We ask at which biaxial strain in the (111) plane the mean nearest-neighbour distance of NiSnSe (P2_13) reaches 2.4677 Å, within 0.0020 Å, and answer this with PBE calculations in VASP. Runs are available at -3, -2, -1 and 0 % and at no other settings.

Our first calculation was done at 0 %. It yields 2.4996 Å. The value so far is too high. Since stretching a crystal usually moves its atoms apart, the next run moved to −1 %, which gave 2.4835 Å. Following a straight line through the two most recent runs, we expect the target around −2.0 %. At −2 %, the nearest available setting, we obtain 2.4677 Å. That result lies within the tolerance, and no further runs were needed. The search took three runs in total.